## Tuning the longitudinal speed of sound of TaNbP2 (C2) by share of P replaced by N

Runs with PET-OMAD-S in UPET 0.3.1 are used to pin down the share of P replaced by N at which the longitudinal speed of sound of TaNbP2 (C2) equals 6.433 km/s, to within 0.040 km/s. Only 33.3, 66.7, 83.3 and 100 % are on offer as run settings.

A first calculation at 33.3 % comes out at 6.193 km/s. Value too low on the first run, at the limit of the range. With only one side left to try, 66.7 % is the obvious next step. It returns 6.414 km/s. That is near enough to 6.433 km/s. Search finished after two runs.